## Screening crystals with the cubic Laves structure for a target elastic constant C44

Which of these 8 crystals with the cubic Laves structure has an elastic constant C44 of 34 GPa, within 3 GPa? The elastic constant C44 is calculated with PET-OMAD-S in UPET, one candidate at a time.

From earlier calculations, the candidates have the following values of mean nearest-neighbour distance.

| candidate | mean nearest-neighbour distance (Å) |
|---|---|
| NaSb2 | 3.321 |
| ScNi2 | 2.547 |
| NaPt2 | 2.796 |
| LaNi2 | 2.705 |
| CaAl2 | 2.971 |
| CsSb2 | 3.453 |
| InPt2 | 2.806 |
| YNi2 | 2.643 |

Among crystals with the cubic Laves structure, a larger mean nearest-neighbour distance has mostly gone with a lower elastic constant C44 in earlier results. That is a useful guide for picking the next candidate.

The first candidate is YNi2, and its elastic constant C44 comes out as 62 GPa. Since the result is above the target, a crystal with a larger mean nearest-neighbour distance comes next. CaAl2, at 2.971 Å, gives 36 GPa. That is close enough to 34 GPa, which makes this the crystal the search was after.